The search covers 13 crystals of space group R3m, with a minimum direct gap of 3.2 eV, within 0.2 eV, as the aim. One candidate at a time is calculated with r2SCAN in VASP 6.6.1. Earlier calculations give the volume per atom of each candidate, as listed in the table below.

```
candidate   volume per atom (Å³)
MgCd3Se2S2                  26.4
Cd7Se3S4                    26.9
Sc5B2N7                     12.2
Ga4CdSb4Se                  28.9
Y3AlInN5                    13.0
Tl3Se3N                     26.6
Zn2SeS                      21.1
B2AsP                       12.7
NaNO3                       11.8
NaCSN                       19.4
K2TaNbO6                    12.9
Al3GaSbAs3                  24.4
Al2B3N5                      7.7
```

Among crystals of space group R3m, a larger volume per atom has mostly come with a smaller minimum direct gap in earlier results, which guides the selection.

Starting with Tl3Se3N, the result is 0.4 eV. Since the result is too low, Sc5B2N7 is taken next, with its smaller volume per atom of 12.2 Å³. It gives 2.3 eV. The result is too low, which points to a smaller volume per atom. The next candidate is therefore Al2B3N5, with a volume per atom of 7.7 Å³, and it gives 4.4 eV. Drawn through the last two results, a straight line meets the target at a volume per atom of about 10.3 Å³. Nearest among those left is NaNO3, at 11.8 Å³. It yields 3.1 eV. This crystal is therefore the one sought, found after four runs.